## Which of the crystals of space group P-3m1 has the wanted volume per atom?

Here the question was which of 13 crystals of space group P-3m1 reaches a volume per atom of 27.700 Å³, to within 0.400 Å³. The candidates were done one after another with rev-vdW-DF2 in Quantum ESPRESSO. The table below gives the mean atomic mass of each candidate, which was known in advance.

| candidate | mean atomic mass (u) |
|---|---|
| Al2Ge2Te5 | 93.02 |
| SrAl2Si2 | 39.55 |
| Sc4PbTe7 | 106.69 |
| GaCBr | 53.88 |
| ZrSn2S6 | 57.89 |
| ZrHf2S6 | 71.17 |
| Sr2Bi2Se5 | 109.78 |
| TiSnSe4 | 80.41 |
| Ca2Bi2Se5 | 99.22 |
| Pb2Bi2Se5 | 136.36 |
| ZrTi2S6 | 42.15 |
| TaSn2S6 | 67.86 |
| TiMoTe4 | 109.04 |

Among crystals of space group P-3m1, a higher mean atomic mass has mostly gone with a larger volume per atom in earlier results. I used that to guide the choice. For the first run I took TiSnSe4, and the result is 24.184 Å³. This is less than the target, which points toward a higher mean atomic mass. Sc4PbTe7, with 106.69 u, gives 30.604 Å³. A straight line through the last two results puts the target at a mean atomic mass of about 94.80 u. Of the crystals left, Al2Ge2Te5 comes nearest (93.02 u), and it gives 27.144 Å³. The last two results, joined by a straight line, reach the target at a mean atomic mass near 95.22 u. Ca2Bi2Se5 is the nearest remaining candidate, at 99.22 u, and comes out at 27.778 Å³. That is close enough to 27.700 Å³, so the search stops with this crystal.